Finding the strain along [100] under uniaxial stress that gives MgZnCd2O4 (Cm) a chosen volume per atom

This section finds the strain along [100] under uniaxial stress at which MgZnCd2O4 (Cm) has a volume per atom of 14.528 Å³, within 0.004 Å³. The runs use MACE-MPA-0 in MACE 0.3.16. Values can be obtained at -2.25, -1.5, -0.75 and 0 %, but not in between.

At 0 %, the first run gives 14.551 Å³. The next run uses -1.5 % and gives 14.499 Å³. This choice follows from the last result, which was too high, and from the fact that stretching a crystal usually gives it more volume. A straight line through the last two points crosses the target at about -0.66 %. The run at -0.75 %, the nearest setting, gives 14.526 Å³. This is within the tolerance. The search ends here.